We search 16 crystals that contain oxygen for a Debye temperature of 588 K, allowing 20 K. One candidate at a time is calculated with rigid-ion Morse in LAMMPS.

For all candidates, the mean atomic mass is known in advance:

```
candidate	structure	mean atomic mass (u)
SrCaZr2O6	Imm2	40.6
SiSn3O8	P2/m	42.7
CoO	rock salt	37.5
SnO2	I4_1/amd	50.2
Zr2GeO6	C222	39.0
ZnSnO3	R32	46.4
ZnNi3O4	Pm-3m	38.2
TiSiO4	I-4	23.3
Zn2CoO3	Imm2	39.6
Zr4TiO10	R-3m	38.2
Mg2Ge3O8	C2/m	30.3
MgTi2CoO6	R3	27.5
Mg2SiO4	spinel	20.1
Zr4Ti3SnO16	Pmm2	36.8
Mg3ZnO4	P4/mmm	25.3
Si3GeO8	C2/m	23.7
```

The choice of candidate rests on a trend from earlier results for crystals that contain oxygen. Those with a higher mean atomic mass mostly show a lower Debye temperature.

We start with Mg3ZnO4 and obtain 754 K. Too high, so we move to a higher mean atomic mass. For Zr4Ti3SnO16, with 36.8 u, the result is 681 K. Above the target: the next choice is SrCaZr2O6, with a higher mean atomic mass of 40.6 u, giving 589 K. Its value matches the target of 588 K within the tolerance, so this is the crystal we were looking for.